This search looks for the shear strain between [001] and [110] that brings the minimum direct gap of Mg3ZnO4 (Pm-3m) to 2.96 eV within 0.01 eV. All runs use PBE in CP2K 2026.2. The available settings are 0, +0.75, +1.5 and +2.25 %, and runs at settings in between are not possible.

The first run, at +0.75 %, gives 3.02 eV. That is too high, and one run does not show which way to go, so a second run follows at +2.25 %. It gives 2.96 eV. The target is reached at +2.25 %, with 2.96 eV. In total, two runs were needed.